The aim is to identify the pressure for which SrO (rock salt) exhibits a change in volume per atom of -6.9 % within 0.4 %. The calculations employ PBEsol as implemented in CP2K 2026.2. Runs could be performed exclusively at 4, 8, 12 and 16 GPa, and no intermediate settings were considered.

A first calculation is made at 12 GPa, giving -9.8 %. The result falls short of the target. As the direction of the dependence is not yet known, a further run at 4 GPa is performed, yielding -3.9 %. A linear estimate based on the last two runs places the target near 8.1 GPa. The closest available setting is 8 GPa, which yields -7.1 %. This falls within the tolerance, and the search is accordingly concluded.